### Searching crystals that contain silicon for a given formation energy

Which of 12 crystals that contain silicon has a formation energy of −0.826 eV/atom? A deviation of up to 0.050 eV/atom is accepted. The formation energy is computed with PBEsol in GPAW, for one crystal after another.

For each candidate, the volume per atom is already known from earlier calculations. The table shows these values.

```
candidate,structure,volume per atom (Å³)
SiGe2,I4_1/amd,21.93
Si3Ge5,Pmm2,21.81
HfSi4GeO12,C2,14.10
Ni3Si5P,P3m1,13.26
Si3Ge6Sn2Pb,Cm,25.11
Si3N4,P6_3/m,10.56
Nb2SiS,Imm2,15.78
SrScSi4,I-4m2,19.66
Ru3Mo3SiGe2,P-6,14.35
Ti2V2SiGe3,Fmm2,14.59
In2CdSiAs4,I-42m,25.82
ZnSiAs2,P3m1,21.64
```

Earlier results for crystals that contain silicon show that those with a larger volume per atom mostly have a higher formation energy. This guides the choice of candidates. The first calculation is for In2CdSiAs4. The formation energy is −0.146 eV/atom. This result is too high. The next candidate therefore has a smaller volume per atom. It is ZnSiAs2, with a volume per atom of 21.64 Å³. Its result is −0.054 eV/atom. For ZnSiAs2, the value went the wrong way. The volume per atom alone does not determine the result. The search goes on. Since the value is too high, the next crystal needs a smaller volume per atom. Nb2SiS has a volume per atom of 15.78 Å³. Its calculated value is −0.837 eV/atom. This crystal meets the tolerance. The search among candidates is complete.